### Films that contain iridium screened by density of states near the Fermi level

Which of 11 films that contain iridium has a density of states near the Fermi level of 0.635 states/eV per atom, within 0.030 states/eV per atom? The density of states near the Fermi level is calculated with PBE in VASP, one candidate at a time. Earlier calculations give the mean nearest-neighbour distance for each candidate, as listed below.

| candidate | crystal structure | film | mean nearest-neighbour distance (Å) |
|---|---|---|---|
| Al6Co2CuIr3(10-10) | P-3m1 | 10.9 Å | 2.49 |
| PdIr4(100) | C2/m | 7.9 Å | 2.62 |
| TiIrO4(010) | Cmmm | 6.5 Å | 1.92 |
| CoIrSi4(11-20) | R-3m | 5.8 Å | 2.31 |
| Al3NiRhIr(110) | P4mm | 4.2 Å | 2.52 |
| Co5Ir2(0001) | – | 14 Å, Ir at the surface | 2.48 |
| IrMo(110) | Pmma | 4.7 Å | 2.53 |
| Ir2Ru(0001) | CdI2 type | 13.4 Å | 2.67 |
| IrMoO5(010) | Amm2 | 7.9 Å | 1.88 |
| IrSi(001) | Pnma | 12.6 Å | 2.41 |
| AgIrRu2(110) | Pmmm | 8.9 Å | 2.62 |

The search relies on a trend seen in earlier results for films that contain iridium. Those with a larger mean nearest-neighbour distance mostly have a higher density of states near the Fermi level.

The first candidate is IrMoO5(010). Its density of states near the Fermi level comes out as 0.334 states/eV per atom.

The value lies below the target, so the next candidate needs a larger mean nearest-neighbour distance. TiIrO4(010), with 1.92 Å, gives 0.651 states/eV per atom.

This crystal is the one that was looked for, and the search ends after two runs.